# Finding the share of Sc replaced by Al that gives YSc5N6 (C2/m) a target maximum zone-centre vibration frequency

Which share of Sc replaced by Al gives YSc5N6 (C2/m) a maximum zone-centre vibration frequency of 773.9 cm⁻¹, within 7.0 cm⁻¹? We address this with PET-MAD-S 1.6 calculations in UPET 0.3.1. Calculations are available only at 0, 20, 60 and 80 %.

We begin with 0 %, which gives 661.7 cm⁻¹. The first run used a setting at one end of the range and gave a value that is too low. Only settings on one side remain. The next run therefore uses 60 %, which gives 770.5 cm⁻¹. The search is complete after two runs, as this result lies within the tolerance.